Among 12 crystals of space group R3m that contain germanium, the search looks for a volume per atom of 15.5 Å³, within 0.9 Å³. Each candidate is calculated in turn with PW91 in SIESTA 5.4.2.

Already available for all candidates is the mean atomic mass:

```json
[
  {"candidate": "MgGeN2", "mean atomic mass (u)": 31.24},
  {"candidate": "Si2GeSn", "mean atomic mass (u)": 61.88},
  {"candidate": "ZrCoSi2Ge2", "mean atomic mass (u)": 58.60},
  {"candidate": "Ba4GeTe4Se", "mean atomic mass (u)": 121.13},
  {"candidate": "TiCoSi2Ge2", "mean atomic mass (u)": 51.37},
  {"candidate": "HfCoSi2Ge2", "mean atomic mass (u)": 73.14},
  {"candidate": "ZnGeN2", "mean atomic mass (u)": 41.51},
  {"candidate": "Si2GeSn2", "mean atomic mass (u)": 73.24},
  {"candidate": "Mg2Zn2GeO5", "mean atomic mass (u)": 33.20},
  {"candidate": "TaCoSi2Ge2", "mean atomic mass (u)": 73.55},
  {"candidate": "SiGe5Sn2", "mean atomic mass (u)": 78.58},
  {"candidate": "Sr4GeTe4Se", "mean atomic mass (u)": 101.25}
]
```

Earlier results for crystals of space group R3m that contain germanium show that those with a higher mean atomic mass mostly have a larger volume per atom. This guides the choice here.

Calculated first, Si2GeSn has a volume per atom of 25.2 Å³. Above the target. A lower mean atomic mass is tried with Mg2Zn2GeO5 (33.20 u), which gives 13.2 Å³. The last two results, on a straight line, call for a mean atomic mass near 38.70 u. ZnGeN2 comes closest with 41.51 u and gives 12.1 Å³. For ZnGeN2, the result moved away from the target. Mean atomic mass does not tell the whole story, so the search continues. To bring the value up, TiCoSi2Ge2 follows, whose mean atomic mass of 51.37 u is higher. Result: 15.9 Å³. This crystal is the one looked for, found after four runs.